This part of the work searches over biaxial strain in the (0001) plane for Ga3Sb2As (P3m1) until its in-plane stress matches 1.64 GPa to within 0.20 GPa, using PBEsol calculations in GPAW. The available settings are -1.5, -0.75, +0.75 and +1.5 %, and nothing in between can be run.

Starting from -1.5 %, we get -2.00 GPa. Our current value is too low, and more stretching needs more tensile stress. That tells us which side to search, so the next setting was -0.75 %, giving -0.97 GPa. A linear estimate from the last two runs points to about +1.15 %. The nearest available setting is +1.5 %, and it gives 1.76 GPa. This meets the target of 1.64 GPa within the tolerance, and the search is finished.